Finding the thickness of a film with (001) faces that gives CoNi2Si6 (Immm) its wanted density of states near the Fermi level

At which thickness of a film with (001) faces does the density of states near the Fermi level of CoNi2Si6 (Immm) reach 0.56 states/eV per atom, within 0.02 states/eV per atom? Calculations with RPBE in SIESTA answer this. The crystal structures come from an earlier relaxation with PBEsol. Only the settings 5.7, 11.3, 17 and 22.6 Å are available for a run, and the search stays within them.

At 22.6 Å, the first calculation yields 0.16 states/eV per atom. The search starts at the end of the available range, but the value there is too low. As a result, every remaining candidate lies on one side, and 11.3 Å comes next. It yields 0.22 states/eV per atom. Still not far enough, so the search moves further to 5.7 Å, which gives 0.56 states/eV per atom. This meets the target of 0.56 states/eV per atom within the tolerance, after three runs in total.